### The strain along [0001] under uniaxial stress at which Zr2HfNb2N5 (R3m) attains a prescribed transverse strain

The transverse strain of Zr2HfNb2N5 (R3m) is to be brought to -0.389 %, within 0.040 %, by choosing the strain along [0001] under uniaxial stress. Calculations use MACE-MPA-0 in MACE. Only the settings -1, -0.5, +0.5 and +1 % are available for calculation.

The first run, at -0.5 %, gives 0.188 %.
The search has so far given a value that is too high. We used the fact that a crystal that is stretched in one direction usually shrinks across it to choose the next setting. That setting is +1 %. The result is -0.375 %.
The target is met within the tolerance. The search ends with this run.